Calculations with PBEsol in Quantum ESPRESSO serve to establish the biaxial strain in the (111) plane at which GaP (zinc blende) attains a volume per atom of 19.785 Å³, within 0.050 Å³. The available runs are restricted to the settings -3, -2, -1 and 0 %.

The initial run is made at 0 % and gives 20.088 Å³.

As the current value is too high and stretching a crystal usually gives it more volume, the search moves to -1 %. The result there is 19.790 Å³. The result agrees with the target of 19.785 Å³ within the tolerance, so no further run is needed.